Share of B replaced by Ga and the volume per atom of BP (zinc blende): locating a target value

The task is to find the share of B replaced by Ga at which BP (zinc blende) has a volume per atom of 13.60 Å³. A deviation of 0.40 Å³ is allowed. Each run is a calculation with PBEsol, done in Quantum ESPRESSO. Only the following settings can be computed: 0, 25, 50, 75 and 100 %.

First, a run at 100 %. This gives 20.07 Å³. Step 2. The value from the first run is too high. That run used an end setting, so all remaining settings lie on one side of it. We take 75 % next. The result is 17.64 Å³.

A linear estimate from the last two runs gives about 33 %. The nearest available setting is 25 %. There we get 13.49 Å³. This value is close enough to the target of 13.60 Å³. The search stops here.